Finding a crystal with a specified mean nearest-neighbour distance among crystals that contain nitrogen

A mean nearest-neighbour distance of 2.290 Å, with a tolerance of 0.010 Å, is to be found among 8 crystals that contain nitrogen. Each candidate is calculated separately with r2SCANh in VASP 6.6.1. The known values of mean atomic mass for all candidates are given in the following table.

```
candidate  structure  mean atomic mass (u)
CaHfN2          R-3m                  61.6
Ga3As2N        I-4m2                  62.2
Al2PN           P3m1                  24.7
MgWN2       P6_3/mmc                  59.0
AlN         wurtzite                  20.5
SrHfN2          R-3m                  73.5
MgMoN2      P6_3/mmc                  37.1
HfZnN2          R-3m                  68.0
```

For crystals that contain nitrogen, earlier results show that a higher mean atomic mass mostly goes with a larger mean nearest-neighbour distance. This was used to guide the choice. The search begins with MgMoN2. Its mean nearest-neighbour distance comes out as 2.120 Å. Too low a value is obtained, so the search moves to a higher mean atomic mass. CaHfN2, at 61.6 u, gives 2.290 Å. This crystal meets the tolerance and is the one that was looked for.